For CaCdBr4 (P2/m), we search for the strain along [001] under uniaxial stress that gives a uniaxial stress of 0.9 GPa, with a tolerance of 0.1 GPa. The calculations use PBE+D3(BJ) in the unnamed plane-wave code. Runs can only be done at the following settings: -3, -1.5, +1.5 and +3 %.

At −1.5 %, our first calculation gives −0.5 GPa. The result so far is too low. Since more stretching needs more tensile stress, the next run uses +1.5 %, which gives 0.5 GPa.

From the last two runs, a linear estimate puts the target at roughly +2.7 %. We run at +3 %, as close as we can get, and obtain 0.9 GPa. At +3 % the value is 0.9 GPa, which is close enough to 0.9 GPa. This took three runs.